## Crystals that contain tin: search for a set mean nearest-neighbour distance

Which of 12 crystals that contain tin had a mean nearest-neighbour distance of 1.562 Å, to within 0.040 Å, was determined by calculating one candidate at a time with PBEsol in VASP. The table below gave the known mean atomic mass of each candidate.

```
candidate           mean atomic mass (u)
NiCu2Sn (Pmmn)                     76.12
SrSnO3 (Imma)                      50.87
Li2CdSnSe4 (I-42m)                 70.11
BaNaSnBiO6 (F-43m)                 58.40
Ag2AuSn (P4/mmm)                  132.85
Sn2Pb6TeSe7 (Pm)                  135.06
LiCdSn (P6_3/mmc)                  79.35
InAg3Au2Sn2 (Pm)                  133.72
CdCu2SnO4 (Imm2)                   52.78
CuAuSn (R-3m)                     126.41
CoNiSn2 (Pnnm)                     88.76
WSnH2O6 (R-3)                      40.06
```

Among crystals that contain tin, a higher mean atomic mass had mostly gone with a larger mean nearest-neighbour distance in earlier results, and the candidates were chosen accordingly.

First, Li2CdSnSe4 was calculated, giving 2.530 Å. A result that high called for a lower mean atomic mass. The next candidate, WSnH2O6, with a mean atomic mass of 40.06 u, gave 1.551 Å. This was the crystal that had been looked for, and the search ended.